Calculations with PBE in the unnamed plane-wave code are used to find at which biaxial strain in the (100) plane the mean nearest-neighbour distance of Zn2TeSe (P-4m2) comes to 2.5480 Å, within 0.0010 Å. Runs could be performed at -1, -0.5, 0, +0.5 and +1 % and at no other settings.

At +0.5 %, the first run yields 2.5561 Å. The value so far was too high. Since stretching a crystal usually moves its atoms apart, the next run moved to -0.5 %, which gave 2.5450 Å. A straight line through the last two runs reaches the target at about -0.23 %. The nearest available setting is 0 %, which gives 2.5519 Å. Between -0.5 % and 0 %, which are neighbours among the available settings, the target of 2.5480 Å is crossed, yet both results miss the tolerance. Of these, -0.5 % comes closest at 2.5450 Å. Linear interpolation places the target near -0.28 %.

Below, each of the runs described in this section is listed in the order in which it was made.

| strain (%) | mean nearest-neighbour distance (Å) |
|---|---|
| 0.5 | 2.5561 |
| -0.5 | 2.5450 |
| 0 | 2.5519 |